Candidate selection for a required refractive index among crystals that contain caesium

We require a crystal, from 9 crystals that contain caesium, whose refractive index is 1.56 (tolerance 0.01). Each candidate is calculated in turn with Quantum ESPRESSO 7.5 at the PBE level.

The minimum direct gap of each candidate is known from earlier calculations and is listed below.

| candidate | minimum direct gap (eV) |
|---|---|
| CsNaTe (P4/nmm) | 2.05 |
| CsCdBr3 (P6_3/mmc) | 2.92 |
| Cs2SnCl6 (Fm-3m) | 2.64 |
| Cs2BrCl (P4/mmm) | 4.46 |
| CsRbSnCl6 (F-43m) | 2.51 |
| Cs2LiYCl6 (Fm-3m) | 4.95 |
| CsBr (rock salt) | 4.27 |
| CsSrF3 (cubic perovskite) | 6.29 |
| CsCl (CsCl type) | 5.03 |

The selection draws on earlier results for crystals that contain caesium, in which a larger minimum direct gap has mostly been accompanied by a lower refractive index.

First candidate: CsCdBr3, giving a refractive index of 1.81.

The value exceeds the target. We therefore moved to CsCl, whose minimum direct gap is larger at 5.03 eV, and obtained 1.66.

From the last two results, a linear estimate puts the target at a minimum direct gap of roughly 6.44 eV. Among those left, CsSrF3 is nearest with 6.29 eV. It yielded 1.48.

Search closed after three runs. On the results to date and the rule used to guide the search, the required crystal should have a minimum direct gap between 5.03 eV and 6.29 eV. None of the candidates not yet tried falls within that range. The nearest result was that of CsSrF3, at 1.48.